### Finding the pressure that gives InCuO (C2/c) the density we want

Which pressure gives InCuO (C2/c) a density of 6.9 g/cm³, to within 0.1 g/cm³? We find out by calculating with r2SCAN in VASP. Here the calculations cover 0, 2.5, 5 and 10 GPa and no other settings.

The first run, at 10 GPa, gives 7.1 g/cm³. Right now we are too high. Here the physics helps: pressure raises the density. That points us to 5 GPa, which gives 6.5 g/cm³. The target of 6.9 g/cm³ falls between the results for 5 GPa and 10 GPa, two neighbouring settings, but neither result lands within the tolerance. The closer one is 10 GPa, at 7.1 g/cm³. If we draw a straight line between the two results, it reaches 6.9 g/cm³ at about 8.3 GPa.